We screen 11 films that contain tellurium for an electron affinity of 4.29 eV, with a tolerance of 0.10 eV. Each calculation uses PBEsol in VASP and treats a single candidate.

The table gives the band gap of the candidates, taken from earlier calculations.

```
candidate	crystal structure	film	band gap (eV)
Pb2TeS(11-20)	R-3m	8.7 Å	1.06
YCuTe2(11-20)	P3m1	8.6 Å	1.08
Cd3TeSeS(100)	Imm2	8.7 Å	1.18
SnPbTe2(110)	–	10 Å, Sn at the surface	0.24
Y2TeO2(100)	I4/mmm	7.8 Å	0.88
Pb4Te3S(100)	C2/m	21.8 Å	0.67
SrTe(110)	rock salt	14.0 Å	1.43
MgZnTe2(11-20)	P3m1	11.0 Å	2.08
AuAsTe2(11-20)	P3m1	7.0 Å	0.17
RhAsTe(001)	P2_13	6.2 Å	0.31
Cs2Te(110)	Pnma	9.7 Å	1.64
```

Previous results on films that contain tellurium indicate that the electron affinity is mostly smaller where the band gap is larger. The search relies on this trend.

We compute AuAsTe2(11-20) first and obtain 4.48 eV. Since the value is above the target, we try RhAsTe(001), with a larger band gap of 0.31 eV. This gives 4.55 eV. RhAsTe(001) departs from the expected trend. Its result lies further from the target. Other factors besides the band gap must matter. Since the value is above the target, we try Pb4Te3S(100), with a larger band gap of 0.67 eV. This gives 4.45 eV. By a linear estimate, the target corresponds to a band gap of about 1.25 eV. Cd3TeSeS(100), at 1.18 eV, is the nearest remaining choice. It yields 4.24 eV. This lies within the tolerance, so this crystal is the one looked for.